Targeting a specified density in Nb6BiSb (Pm-3) through control of biaxial strain in the (001) plane

Calculations with PET-OMAD-S, performed in UPET 0.3.1, are used to determine the biaxial strain in the (001) plane at which the density of Nb6BiSb (Pm-3) equals 10.05 g/cm³ to within 0.01 g/cm³. Calculations are available only at the following settings: -1.5, -1, -0.5 and 0 %.

A first calculation is made at -1 % and returns 10.18 g/cm³.

The result up to this point is too high. Given that stretching a crystal usually lowers its density, the setting -0.5 % is examined next. It gives 10.11 g/cm³.

According to a linear estimate based on the last two runs, the target should be met at about -0.07 %. At 0 %, the nearest setting that can be used, the result is 10.05 g/cm³.

With this result inside the tolerance, the search is complete after three runs.